There are 11 crystals of space group P3m1 to choose from. We want one whose longitudinal speed of sound is 6.35 km/s, within 0.20 km/s, and we calculate one candidate at a time with PET-OMAD-S in UPET 0.3.1.

The mean atomic mass of every candidate is known beforehand and is shown below.

```
candidate   mean atomic mass (u)
SrAlGeH                       47
Al6Cu3Ir                      54
ScAl2N3                       23
HfTiRuN3                      62
BeCd3TeSe3                    89
MgCdSe2                       74
CuBSe2                        58
Al2SbP                        52
AlB3P4                        23
InAg4Au2Sn                   132
Zr2MoC2N                      53
```

For crystals of space group P3m1, earlier results suggest a pattern. Where the mean atomic mass is higher, the longitudinal speed of sound is mostly lower. We let this guide the search.

We start the search with Zr2MoC2N and obtain 7.72 km/s. Too high. To bring the value down, we move to a higher mean atomic mass. The next candidate is HfTiRuN3 with 62 u, and it gives 6.76 km/s. That is too high, so next we pick a crystal with a higher mean atomic mass: MgCdSe2, at 74 u. It gives 3.77 km/s. No crystal turned up this time. Taken together, the results and the search rule point to a mean atomic mass between 62 u and 74 u. Yet every candidate still untried lies outside that interval. So the search closes here, and the best result remains that of HfTiRuN3, with 6.76 km/s.